Our target is a mean nearest-neighbour distance of 1.825 Å for Ge3N4 (P6_3/m), with a tolerance of 0.001 Å. The setting we vary is the biaxial strain in the (0001) plane, and each run uses PET-MAD-S 1.6 in UPET. Runs are limited to -1.5, -0.75, 0, +0.75 and +1.5 %, and no other setting can be chosen.

Our first setting is 0 %. The result is 1.832 Å. The current value is too high. Since stretching a crystal usually moves its atoms apart, the next setting has to lie on the side that corrects this, which is -0.75 %. It gives 1.826 Å. This meets the target: at -0.75 % the value is 1.826 Å. The search took two runs.